**The band gap of crystals that contain lithium and the search for a wanted value**

This section searches 14 crystals that contain lithium for one with a band gap of 1.111 eV, to within 0.100 eV. Candidates are calculated one at a time with PBE+D3(BJ) in VASP.

The following table gives the mean atomic mass of each candidate, which is known beforehand.

```
candidate            mean atomic mass (u)
LiAlI4 (I4_1md)                     90.25
LiBiCl4 (C2/m)                      59.62
LiAu (CsCl type)                   101.95
Li2Au (I4/mcm)                      70.28
Li3AuH4O4 (Cm)                      23.82
LiAlAuPb (F-43m)                   109.52
LiBiNF (R3m)                        62.23
LiAlSn2P4 (I-4)                     49.40
LiLaBr4 (R-3m)                      77.58
SrLi4Se2F2 (P4/mmm)                 34.59
LiAgAu2Br8 (P-1)                    95.67
LiRu3S6 (P-3m1)                     50.25
LiNbO2 (P3m1)                       32.96
Li2H2SO (Pm)                        10.66
```

Earlier results for crystals that contain lithium indicate that a higher mean atomic mass mostly goes together with a smaller band gap. The choice of candidates was based on this. For LiAgAu2Br8, the first candidate, the band gap is 0.319 eV. As this is below the target, the next candidate is LiLaBr4, whose mean atomic mass of 77.58 u is lower. Its calculation yields 1.867 eV. By a linear estimate from the last two runs, the target lies at a mean atomic mass of about 86.41 u. The calculation for the nearest remaining candidate, LiAlI4 with 90.25 u, gives 1.178 eV. With this result the search is complete: this crystal is the one that was looked for, and it took three runs to find it.